At which biaxial strain in its plane does SnSeS (single layer) have a film height of 3.097 Å, within 0.006 Å? This is determined with PBE+D3(BJ) calculations in Quantum ESPRESSO. The answer must come from runs at -1.2, 0, +1.2 and +2.4 %, since these are the only settings that can be computed.

The search begins at +1.2 %, with a result of 3.057 Å.

The result falls short of the target. A second run at +2.4 %, to find the direction, gives 3.026 Å.

From a straight line through the last two points, the target lies near -0.3 %. At 0 %, the nearest setting, the result is 3.087 Å.

Not far enough yet. A run further on, at -1.2 %, gives 3.116 Å.

Look at -1.2 % and 0 %. No other setting lies between them. The target of 3.097 Å falls between their results. But both results miss the tolerance. So the search ends with 0 % as the closest, at 3.087 Å. Drawing a straight line between the two results gives about -0.4 %.

For reference, the runs described above are tabulated below in chronological order.

| strain (%) | height (Å) |
|---|---|
| 1.2 | 3.057 |
| 2.4 | 3.026 |
| 0 | 3.087 |
| -1.2 | 3.116 |